## Search among films that contain arsenic for a crystal with a given electron affinity

This search looked for a crystal among 15 films that contain arsenic whose electron affinity was 4.13 eV to within 0.05 eV. Each candidate was calculated separately with PBEsol in VASP 6.6.1.

Earlier calculations had already given band gap for every candidate. These values are listed below.

| candidate | crystal structure | film | band gap (eV) |
|---|---|---|---|
| AlGa4As3P2(11-20) | R3m | 5.9 Å | 0.221 |
| Al5As4P(100) | I-4 | 13.4 Å | 0.341 |
| Zn6As3BrCl2(10-10) | P31m | 18.5 Å | 0.207 |
| Ga5As2P3(100) | C2 | 17.5 Å | 0.957 |
| AlGa2As3(11-20) | P3m1 | 6.0 Å | 0.182 |
| AlAuAsBr(010) | Cc | 13.7 Å | 1.780 |
| BaZn2As2(101) | – | 12 Å, As at the surface | 0.342 |
| Al3In2As2P3(11-20) | R3m | 8.1 Å | 1.244 |
| Al2GaAs2P(100) | Imm2 | 5.9 Å | 0.218 |
| MgGeAsP(11-20) | R3m | 4.0 Å | 1.259 |
| AlIn3As2P2(010) | Cm | 6.2 Å | 0.434 |
| Cd2AsCl(11-20) | P3m1 | 8.8 Å | 0.686 |
| Al3In2SbAs4(11-20) | R3m | 8.4 Å | 1.002 |
| Al2InAsP2(100) | Imm2 | 4.0 Å | 1.930 |
| Al4SbAs3(010) | Cm | 4.1 Å | 1.706 |

Earlier results for films that contain arsenic showed that those with a larger band gap mostly had a smaller electron affinity. This guided the choice of candidates.

1. The search began with AlAuAsBr(010), whose electron affinity came out as 3.52 eV.
2. The result was below the target, so the next candidate had a smaller band gap. This was Al3In2SbAs4(11-20) (1.002 eV), which gave 4.12 eV.

Its result lay close enough to the target of 4.13 eV, so this was the crystal that was looked for.